At which strain along [001] under uniaxial stress does the density of Si5Ge2C3 (Cm) reach 3.72 g/cm³, within 0.01 g/cm³? I answer this question with PET-OMat-S calculations in UPET. I can only run the calculation at the following settings: 0, +1.2, +2.4 and +3.6 %.

My first run is at 0 %. The result is 3.79 g/cm³.

My result is too high at this point. Since stretching a crystal usually lowers its density, the next setting should be +1.2 %. It gives 3.76 g/cm³.

From the last two runs, a straight line suggests about +2.8 %. I take +2.4 %, the nearest available setting, which gives 3.73 g/cm³.

With this I have reached 3.72 g/cm³ within the tolerance, after three runs in all.

For reference, here are all the runs from this section, in the order I carried them out.

| strain (%) | density (g/cm³) |
|---|---|
| 0 | 3.79 |
| 1.2 | 3.76 |
| 2.4 | 3.73 |